Task: among 12 crystals of four elements, find one with a band gap of 3.8 eV ± 0.1 eV. Candidates are calculated one by one with LDA in GPAW. Relaxation of the structures had been done with PBEsol in advance.

The candidates are listed with their known mean atomic masses:

| candidate | mean atomic mass (u) |
|---|---|
| Ti3Co3SiGe2 (P-62m) | 54.86 |
| HfTi2SnO8 (P2) | 43.41 |
| Sn3TeSeS (P3m1) | 99.13 |
| YTaSi2O8 (I-4m2) | 37.83 |
| KCSN (Pbcm) | 24.29 |
| Cs2YAgCl6 (Fm-3m) | 67.53 |
| BaFe2AsP (I4mm) | 70.98 |
| Ba2LaTaO6 (Pmm2) | 69.05 |
| LuSc2AlO6 (P-6m2) | 38.79 |
| InGaZnO4 (Imma) | 44.85 |
| ZnCd2HgTe4 (P-4m2) | 125.15 |
| ZrCrAgS4 (Imma) | 54.19 |

For crystals of four elements, a higher mean atomic mass has mostly been found together with a smaller band gap in earlier results. The next candidate was selected on this basis.

1. The search begins with ZnCd2HgTe4, which gives 0.2 eV.
2. The value falls short of the target. A lower mean atomic mass is chosen, that of Cs2YAgCl6 (67.53 u), giving 3.5 eV.
3. This is too low, so a crystal with a lower mean atomic mass is taken next: Ti3Co3SiGe2, with 54.86 u. It gives 0.0 eV.
4. Ti3Co3SiGe2 does not follow the rule of thumb: its result moved away from the target. Factors besides the mean atomic mass matter. Search continued. Since the result is too low, KCSN follows, its mean atomic mass being lower at 24.29 u. It gives 3.8 eV.

This matches the target within the tolerance, and the search ends with this crystal.